Finding the biaxial strain in the (10-10) plane that gives PdAs2O6 (P-31m) the wanted strain normal to the plane

This part concerns PdAs2O6 (P-31m). Using r2SCAN calculations in VASP 6.6.1, I search for the biaxial strain in the (10-10) plane at which its strain normal to the plane is 0.585 %, give or take 0.090 %. Runs are possible only at -1, -0.5, +0.5 and +1 %, so the answer has to come from these settings.

I started at -0.5 %, which gives 0.415 %.
The value so far was too low. Since a crystal that is stretched in a plane usually gets thinner across it, I moved to -1 %, on the side this points to, and obtained 0.844 %.
Neither -1 % nor -0.5 % gives a result within the tolerance, although they are neighbouring settings and the target of 0.585 % lies between their results. The nearest I can get is -0.5 %, with 0.415 %. By a straight line between the two results, the target would be reached at about -0.70 %.